**Which biaxial strain in the (0001) plane gives GaFe3O6 (R3) the in-plane stress we want?**

Calculations with MACE-MPA-0, run in MACE, are used here to find the biaxial strain in the (0001) plane that brings the in-plane stress of GaFe3O6 (R3) to 3.1 GPa within 0.3 GPa. Here the choice is restricted: a run can be set up at -1, -0.5, +0.5 and +1 %, but nowhere else.

Starting at −0.5 %, the calculation gives −1.5 GPa. It is well established that more stretching needs more tensile stress. Given that the current value is too low, +1 % is the natural next choice, and it yields 3.0 GPa. That meets the target within the tolerance, so no further runs are needed.